## Matching a target Young's modulus within crystals that contain indium

This section searches 14 crystals that contain indium for a Young's modulus of 107 GPa, with a tolerance of 8 GPa. The Young's modulus is calculated for each candidate in turn, with PBEsol in the unnamed code. Earlier calculations give the formation energy of each candidate, as listed below.

| candidate | structure | formation energy (eV/atom) |
|---|---|---|
| Sc3AlInN5 | R3m | −1.40 |
| Al2GaIn2As5 | R3m | −0.29 |
| Al5InAs6 | C222 | −0.39 |
| MgZnIn4O8 | F-43m | −1.75 |
| AlGaInSb3 | P3m1 | −0.09 |
| InMo3 | P4/mmm | 0.26 |
| Ti4AlInC2 | P-6m2 | −0.76 |
| AlInO3 | R-3c | −2.28 |
| Al3GaInAs5 | R3m | −0.35 |
| InAs | Immm | −0.06 |
| YGa2InN4 | P3m1 | −0.55 |
| Al2In4AsP5 | Pmm2 | −0.31 |
| InCu2N | R-3m | 0.50 |
| AlIn3Sb3As | R3m | −0.10 |

For crystals that contain indium, earlier results suggest that the Young's modulus is mostly lower where the formation energy is higher. The choice of candidates follows this trend.

1. The search starts with InAs, whose Young's modulus comes out as 73 GPa.
2. Too low, so Al5InAs6 is tried next, with a lower formation energy of −0.39 eV/atom. Its result is 94 GPa.
3. By a linear estimate from the last two results, the target lies near a formation energy of −0.59 eV/atom. The closest remaining candidate is YGa2InN4 (−0.55 eV/atom), which gives 109 GPa.

This is the crystal the search was looking for, found after three runs.